For TaNbO5 (Immm), the pressure was sought at which the lattice parameter b equalled 7.722 Å to within 0.002 Å. The runs used PBE in the unnamed plane-wave code. Calculations could be carried out only at 0, 1.5, 3 and 4.5 GPa.

The search began at 0 GPa, which gave 7.767 Å. The run left the value too high. As pressure usually shortens the lattice parameters, the setting was moved to 3 GPa, and the result was 7.738 Å. The last two runs, joined by a straight line, pointed to about 4.7 GPa. At 4.5 GPa, the closest available setting, the result was 7.723 Å. The tolerance was met at this point, and the search ended.